The search covers 10 crystals of four elements for a mean nearest-neighbour distance of 1.8717 Å ± 0.0300 Å. Each candidate is calculated separately with PBEsol in VASP 6.6.1. Candidates and their mean atomic mass, known beforehand:

| candidate | structure | mean atomic mass (u) |
|---|---|---|
| Mg2SiSnN4 | I-42m | 31.4 |
| CdCu2SnO4 | C2/m | 52.8 |
| Fe5Co3NiPt | Amm2 | 71.0 |
| Al5InSb4As2 | Cm | 73.9 |
| Sr4MnPdO6 | C2/m | 50.7 |
| LiGePO4 | I-4 | 24.9 |
| Zn2Cd9HgS12 | Cm | 72.0 |
| Mn2CdHgS4 | P3m1 | 68.9 |
| TiTa2Nb2N5 | I4/mmm | 66.6 |
| Cs2YInBr6 | Fm-3m | 94.9 |

For crystals of four elements, earlier results link a higher mean atomic mass to a larger mean nearest-neighbour distance in most cases. This trend guides which candidate comes next. Candidate one, Cs2YInBr6, yields 3.0663 Å. Mg2SiSnN4 follows, chosen for its lower mean atomic mass of 31.4 u. Result: 1.8836 Å. The result lies within the tolerance, so the search stops at this crystal.